Among 11 crystals that contain mercury, we look for one with a band gap of 1.04 eV, within 0.05 eV, calculating the band gap with PBE0@PBE in GPAW for one candidate at a time. The crystal structures had been relaxed with PBE before these calculations.

The table below gives the mean atomic mass of each candidate, which is known beforehand.

| candidate | structure | mean atomic mass (u) |
|---|---|---|
| InHgAsS3 | Cc | 81 |
| Mg2ZnCd4HgTe8 | Imm2 | 112 |
| GaHgS2Cl | P2/m | 74 |
| K2Hg3Ge2S8 | C2 | 72 |
| Mg2HgS3 | P6_3mc | 58 |
| AgHgAsS3 | Cc | 80 |
| Cd3HgSeS3 | P3m1 | 89 |
| MgCd3HgTe5 | R3m | 120 |
| MgHg3S4 | Amm2 | 94 |
| HgPb2Se3 | P-3m1 | 142 |
| Be3HgSeS3 | P3m1 | 50 |

For crystals that contain mercury, earlier results indicate that the band gap is mostly smaller where the mean atomic mass is higher. We rely on this when choosing candidates.

Calculating GaHgS2Cl first, we find a band gap of 2.23 eV. Being above the target, this calls for a candidate with a higher mean atomic mass. MgCd3HgTe5, at 120 u, gives 1.64 eV. The value lies above the target, so we move to HgPb2Se3, whose higher mean atomic mass of 142 u should help. It gives 1.06 eV. That result lies within the tolerance, which makes this crystal the one sought. The search took three runs in total.